# The biaxial strain in the (110) plane at which TiCu (P4/nmm) attains a given volume per atom

A search was made for the biaxial strain in the (110) plane at which the volume per atom of TiCu (P4/nmm) equals 14.23 Å³ to within 0.02 Å³, using SevenNet-0 as implemented in SevenNet. Only the settings -3.6, -2.4, -1.2 and 0 % can be examined, as the runs are restricted to these values.

The value obtained at 0 %, the starting point, is 14.38 Å³. It is known that stretching a crystal usually gives it more volume. As the result so far was too high, the search continued with -2.4 %, yielding 14.10 Å³. The straight line connecting the two latest results crosses the target at about -1.3 %, and the nearest available choice, -1.2 %, gives 14.23 Å³. That result falls within the tolerance, which brought the search to an end.